The target is an in-plane stress of 1.2 GPa for Ti6AlNi (Pm-3), with a tolerance of 0.2 GPa. The setting to be varied is the biaxial strain in the (001) plane. All runs use r2SCAN+rVV10 in the unnamed plane-wave code. Only the settings -1, -0.5, +0.5 and +1 % can be computed. Values between them are not available.

A first calculation at -1 % yields -2.3 GPa. So far the result is too low. It is known that more stretching needs more tensile stress. The search therefore moves to -0.5 %. The value there is -1.1 GPa. The last two runs define a straight line. It meets the target at roughly +0.46 %. The closest setting available is +0.5 %, with a result of 1.1 GPa. This lies within the tolerance of the target, so the search ends.